The question here is at which strain along [010] under uniaxial stress the volume per atom of InCu3Ag2Sn2 (Pm) reaches 18.879 Å³, within 0.008 Å³. Calculations with MACE-MPA-0 in MACE 0.3.16 are used to answer it. Only the settings -1, 0, +1 and +2 % can be used for the calculations.

Starting at 0 %, the calculation gives 18.768 Å³. So far the result is too low. It is known that stretching a crystal usually gives it more volume, and this points to +1 % as the next setting. That run gives 18.820 Å³. From the last two runs, a linear estimate places the target near +2.1 %. The run at +2 %, the nearest available setting, gives 18.882 Å³. That is within the accepted range of the target, so the search finishes here.